For CO2 (C2), the biaxial strain in the (001) plane giving a mean nearest-neighbour distance of 1.376 Å within 0.001 Å is located with PET-MAD-S 1.6+D3(BJ) calculations in UPET. Calculations are available only at -4.5, -3, -1.5 and 0 %.

The calculation at 0 % comes first and gives 1.381 Å. Because stretching a crystal usually moves its atoms apart, a value that is too high calls for -3 %. This gives 1.372 Å. A linear estimate from the last two runs puts the target at about -1.7 %. The nearest setting available is -1.5 %, which gives 1.376 Å. This is within tolerance of the target, and the search ends.